The question is which of 13 crystals that contain lead has a density of states near the Fermi level of 0.51 states/eV per atom, within 0.02 states/eV per atom. The density of states near the Fermi level is calculated for one candidate at a time with TPSS in VASP. The atomic positions and cell shapes were taken from a prior PBE relaxation.

Here is the mean atomic mass of every candidate, which is already available.

<table>
<tr><th>candidate</th><th>structure</th><th>mean atomic mass (u)</th></tr>
<tr><td>Cr3Fe3Pb2</td><td>P-6m2</td><td>92.2</td></tr>
<tr><td>GePb</td><td>I-4m2</td><td>139.9</td></tr>
<tr><td>NbSnPb2O6</td><td>P4/mmm</td><td>72.2</td></tr>
<tr><td>TiCrPb2O6</td><td>P4/mmm</td><td>61.0</td></tr>
<tr><td>HfNiPb5</td><td>P4/mmm</td><td>181.9</td></tr>
<tr><td>PbSbO2</td><td>P6_3/mmc</td><td>90.2</td></tr>
<tr><td>TiNbPb2O6</td><td>P4/mmm</td><td>65.1</td></tr>
<tr><td>GeSnPbC</td><td>Pmm2</td><td>102.6</td></tr>
<tr><td>BaRu2PbO6</td><td>Imm2</td><td>64.3</td></tr>
<tr><td>Mn2CdFe4Pb</td><td>R-3m</td><td>81.6</td></tr>
<tr><td>CdPbH4</td><td>P4/mmm</td><td>53.9</td></tr>
<tr><td>PbBiO2</td><td>P6_3/mmc</td><td>112.0</td></tr>
<tr><td>Al2GePbC</td><td>P3m1</td><td>69.2</td></tr>
</table>

In crystals that contain lead, the mean atomic mass and density of states near the Fermi level have tended to move together in earlier results: a higher mean atomic mass mostly means a higher density of states near the Fermi level. That guides the search.

The first candidate, PbSbO2, gives 0.31 states/eV per atom. The value is below the target. A crystal with a higher mean atomic mass is needed, so I took PbBiO2 (mean atomic mass of 112.0 u), and it gives 0.49 states/eV per atom. With 0.49 states/eV per atom, PbBiO2 is within tolerance, and the search stops after two runs.